I wanted to know at which biaxial strain in the (0001) plane the in-plane stress of MgZn2CdS4 (P3m1) reaches -1.69 GPa, within 0.20 GPa. I answered this with calculations using PBEsol in the unnamed code. The answer has to come from runs at -1.5, -0.75, +0.75 and +1.5 %, as I cannot run at any other setting.

I started at +1.5 %, which gives 1.66 GPa.

The current value is too high. From physics, more stretching needs more tensile stress. The next setting is therefore -0.75 %, and there the value is -0.91 GPa.

A straight line through the last two runs reaches the target at about -1.43 %. The nearest setting available is -1.5 %, which gives -1.83 GPa.

That result lies close enough to the target of -1.69 GPa, and the search stops after three runs.